Sought: the strain along [0001] under uniaxial stress that gives GaIn3P4 (R3m) a density of 4.44 g/cm³ ± 0.01 g/cm³. Method: MACE-MPA-0. Program: MACE 0.3.16. Calculations are available only at -1.5, 0, +1.5 and +3 %.

The search begins at 0 % with a result of 4.41 g/cm³.

It is known that stretching a crystal usually lowers its density. As the value so far is too low, the search continued with −1.5 %. The result was 4.44 g/cm³. This meets the target within the tolerance. No further runs were made.